Setting the band gap of SiGe5N8 (I-4) by variation of shear strain between [100] and [001]

Target: band gap of SiGe5N8 (I-4) equal to 1.668 eV, within 0.020 eV. The shear strain between [100] and [001] needed is found from PBE calculations in Quantum ESPRESSO. The available settings are limited to 0, +2.25, +4.5 and +6.75 %.

A first run at 0 % gives 1.986 eV.

The first run was made at an end of the available range and gave a value that was too high, so only settings on one side remain. +2.25 % was run next and gave 1.911 eV.

The value moved toward the target without reaching it. At +4.5 %, further along, 1.799 eV is obtained.

The last two runs, joined by a straight line, put the target near +7.1 %. At +6.75 %, the nearest available setting, 1.658 eV is obtained.

The result lies within the tolerance of the target, so the search was ended after four runs.